The aim is to find the biaxial strain in the (0001) plane at which Fe3Co4Ni2Si3 (P-3m1) reaches an in-plane stress of 8.598 GPa, to within 0.900 GPa. We use MACE-MPA-0 calculations, run in MACE 0.3.16. The settings we can compute are limited to -2, -1, +1 and +2 %.

We start at -2 %, which gives -9.456 GPa. With the value too low at this point, the physics helps: more stretching needs more tensile stress. Following that, the next setting is -1 %, which gave -4.547 GPa. Drawing a straight line through the last two results puts the target at about +1.7 %. We run at +2 %, the closest setting available, and get 8.019 GPa. That is within the tolerance, so the search stops here.